## Screening crystals that contain magnesium for a wanted refractive index at 589 nm with excitons

Using G0W0+BSE in VASP 6.6.1, we calculate the refractive index at 589 nm with excitons of 10 crystals that contain magnesium one by one until one comes within 0.020 of 2.267. All geometries were relaxed with r2SCAN beforehand. For each candidate the mean atomic mass is already available:

| candidate | structure | mean atomic mass (u) |
|---|---|---|
| MgF2 | rutile | 20.8 |
| MgZnO2 | P4/mmm | 30.4 |
| MgAl2O4 | spinel | 20.3 |
| Ca2MgO3 | P-3m1 | 25.4 |
| MgGa2O4 | spinel | 32.5 |
| Mg2Al3GaO8 | R-3m | 23.4 |
| MgTe | P4_2/mnm | 76.0 |
| MgZnO2 | P4/nmm | 30.4 |
| MgO | R-3m | 20.2 |
| MgMoO4 | I4_1/a | 30.7 |

Among crystals that contain magnesium, a higher mean atomic mass has mostly gone together with a higher refractive index at 589 nm with excitons in earlier results, which helps guide the choice here.

1. Our first calculation is for MgF2. The result is 1.382.
2. That is too low, so we pick a crystal with a higher mean atomic mass next: MgTe, whose mean atomic mass is 76.0 u. It gives 2.390.
3. The result is above the target, so we move to a lower mean atomic mass and try MgGa2O4, at 32.5 u. It gives 1.904.

We stopped here without a match. Going by the results so far and the rule we searched with, the crystal we want should have a mean atomic mass between 32.5 u and 76.0 u, but none of the untried candidates falls in that range. The closest we got was MgTe, at 2.390.